Target: an in-plane stress of −1.153 GPa for ZnCd5Te6 (P31m), with a tolerance of 0.200 GPa. The setting to vary is the biaxial strain in the (0001) plane, and the calculations use PET-MAD-S 1.6 in UPET. Only the settings -2, -1, +1 and +2 % are available, so the search is limited to these values.

The search opens with a run at +2 %, which gives 1.310 GPa.

So far the result is too high. We know that more stretching needs more tensile stress, so the next run uses −1 %. It gives −0.733 GPa.

The linear estimate from the last two runs puts the target near −1.6 %. We run at −2 %, the closest setting available, and get −1.489 GPa.

Neither −2 % nor −1 % gives a result within the tolerance, although the target of −1.153 GPa lies between them and they are neighbours. The better of the two is −2 % with −1.489 GPa. A straight line through both results crosses the target near −1.6 %.